The search looks among 9 crystals of the Cu3Au type that contain iridium for one with a formation energy of -0.8127 eV/atom, within 0.0300 eV/atom. Candidates are calculated one by one with PBE in CP2K. For each candidate, the mean nearest-neighbour distance is known from earlier calculations:

| candidate | mean nearest-neighbour distance (Å) |
|---|---|
| RhIr3 | 2.727 |
| Al3Ir | 2.736 |
| TaIr3 | 2.768 |
| Ni3Ir | 2.561 |
| Rh3Ir | 2.718 |
| NbIr3 | 2.770 |
| NiIr3 | 2.690 |
| HfIr3 | 2.799 |
| Pd3Ir | 2.774 |

Earlier results for crystals of the Cu3Au type that contain iridium show that those with a larger mean nearest-neighbour distance mostly have a lower formation energy. This trend guided the choice of candidates.

1. RhIr3 comes first and gives a formation energy of 0.0012 eV/atom.
2. The target lies below this value, so HfIr3, at a larger mean nearest-neighbour distance of 2.799 Å, is calculated next: -0.7948 eV/atom.

The search ends with this crystal, which meets the target of -0.8127 eV/atom after two runs.